Search among crystals that contain lead for a given formation energy

Among 9 crystals that contain lead, which one reaches a formation energy of -1.52 eV/atom within 0.10 eV/atom? r2SCAN calculations in the unnamed code test one candidate at a time.

The mean atomic mass of the candidates, known in advance, is listed below.

```json
[
  {"candidate": "LiCuHgPbTe4 (I-4)", "mean atomic mass (u)": 123.58},
  {"candidate": "Mg2Pb2TeSe3 (P3m1)", "mean atomic mass (u)": 103.44},
  {"candidate": "HfTi2PbO6 (P4/mmm)", "mean atomic mass (u)": 57.74},
  {"candidate": "Sr2NbPbO6 (P4/mmm)", "mean atomic mass (u)": 57.13},
  {"candidate": "MoPb2 (P6_222)", "mean atomic mass (u)": 170.12},
  {"candidate": "SrHfSnPbO6 (Pmmm)", "mean atomic mass (u)": 68.80},
  {"candidate": "SiPb3Se (P3m1)", "mean atomic mass (u)": 145.73},
  {"candidate": "Hf2PbC (P6_3/mmc)", "mean atomic mass (u)": 144.05},
  {"candidate": "Sr3Cu2PbO6 (P-1)", "mean atomic mass (u)": 57.76}
]
```

Among crystals that contain lead, a higher mean atomic mass has mostly gone with a higher formation energy in earlier results, and the search uses this as a guide.

Starting with MoPb2, the result is 0.70 eV/atom. To lower the result, a crystal with a lower mean atomic mass is taken: SrHfSnPbO6 (68.80 u). Its result is -2.60 eV/atom. The last two results, joined by a straight line, call for a mean atomic mass near 101.96 u. Among those left, Mg2Pb2TeSe3 (103.44 u) is closest. It gives -0.86 eV/atom. No untried candidate has a mean atomic mass between 68.80 u and 103.44 u, the range in which the results and the search rule place the wanted crystal. The search therefore stops without a find. Of the crystals computed, Mg2Pb2TeSe3 came closest, at -0.86 eV/atom.